For Ni4B3 (Pnma), runs with PBEsol in VASP 6.6.1 were used to locate the biaxial strain in the (010) plane that gives a strain normal to the plane of -1.859 % ± 0.200 %. Calculations are available only at the following settings: -1.6, -0.8, +0.8 and +1.6 %.

At +0.8 %, the initial calculation yields -0.933 %. As a crystal that is stretched in a plane usually gets thinner across it, and the value obtained so far was too high, the search continued with +1.6 %. The result was -1.834 %. This value lies within the tolerance of the target, and the search stops after two runs.